# Effective electron mass across crystals that contain cadmium: finding a suitable candidate

Using r2SCAN in the unnamed code, we calculate the effective electron mass of 11 crystals that contain cadmium one by one until we find a value within 0.01 mₑ of 0.24 mₑ.

For each candidate we already have the band gap from previous calculations, as listed here:

\begin{tabular}{lrr}
\hline
candidate & structure & band gap (eV) \\
\hline
Mg3Cd2Te3Se2 & Cm & 1.891 \\
ZnCd8Hg3Se10S2 & P1 & 0.669 \\
Zn3CdTe2Se2 & Cmm2 & 1.232 \\
Al2GaCd3Sb3Te3 & Cm & 1.037 \\
Zn3CdS4 & P3m1 & 2.091 \\
ZnCdHg4S6 & Cm & 0.420 \\
HfCd2O4 & Pbam & 2.025 \\
MgZn2CdTe4 & P-4m2 & 1.711 \\
CdSi2SnO7 & C2 & 3.568 \\
MgIn4CdO8 & F-43m & 2.040 \\
Mg2Cd3Te3Se2 & Cm & 1.597 \\
\hline
\end{tabular}

Among crystals that contain cadmium, a larger band gap has mostly gone with a larger effective electron mass in earlier results, and this guides which candidate to try next. We start with Al2GaCd3Sb3Te3. It gives 0.08 mₑ. The result falls short, so we pick MgIn4CdO8, with a larger band gap of 2.040 eV. Its result is 0.24 mₑ. This crystal meets the target of 0.24 mₑ within the tolerance, so it is the one we were looking for, found after two runs.